## WMoTe2S2 (P3m1): setting the mean nearest-neighbour distance by biaxial strain in the (0001) plane

Calculations with SevenNet-0+D3(BJ), run in SevenNet 0.13.0, are used to find the biaxial strain in the (0001) plane at which WMoTe2S2 (P3m1) has a mean nearest-neighbour distance of 2.5074 Å to within 0.0007 Å. Only the following settings can be calculated: -1.5, -0.75, 0, +0.75 and +1.5 %.

At 0 %, the first result is 2.5147 Å. With the result too high and given that stretching a crystal usually moves its atoms apart, the search moves to −1.5 %: 2.5077 Å. That meets the target of 2.5074 Å within the tolerance, and the search stops after two runs.